**Tuning the transverse strain of HfNb2MoC4 (C2/m) by strain along [001] under uniaxial stress**

Aim: find the strain along [001] under uniaxial stress at which HfNb2MoC4 (C2/m) has a transverse strain of 0.38 % (tolerance 0.04 %). Method: vdW-DF-C09, run in SIESTA. We are restricted to -1.5, -0.75, +0.75 and +1.5 %. Any other setting cannot be run.

At +1.5 % the result is -0.38 %. -0.75 % next, because the value is too low and a crystal that is stretched in one direction usually shrinks across it. Result: 0.20 %. Drawing a straight line through the last two points puts the target near -1.45 %. The closest setting on offer is -1.5 %. Result: 0.40 %. This is close enough to 0.38 %, so the search ends here, after three runs.